The task is to find which of 8 crystals that contain hafnium has a density of states at the Fermi level of 0.14 states/eV per atom, to within 0.03 states/eV per atom. Calculations with PBE in SIESTA 5.4.2 give the density of states at the Fermi level of one candidate at a time. Earlier calculations supply the volume per atom for all candidates, and the table below lists them.

| candidate | volume per atom (Å³) |
|---|---|
| HfMoP2 (Imm2) | 16.254 |
| Hf3Ti3Al2Pt (Amm2) | 18.846 |
| HfTiGe2 (P-6m2) | 18.024 |
| Hf3Ti3Al2Au (Amm2) | 19.099 |
| Hf3O (R-3c) | 17.403 |
| HfWO4 (Cmmm) | 12.220 |
| HfN (NiAs type) | 11.829 |
| Hf3Ti3Al2Ni (Amm2) | 18.143 |

The search draws on a trend among crystals that contain hafnium: in earlier results, those with a larger volume per atom mostly show a higher density of states at the Fermi level.

For the first candidate, Hf3O, the calculation gives 0.26 states/eV per atom. That is too high, so the next candidate has a smaller volume per atom: HfMoP2, at 16.254 Å³. It gives 0.15 states/eV per atom. With this result, the search has found the crystal it looks for.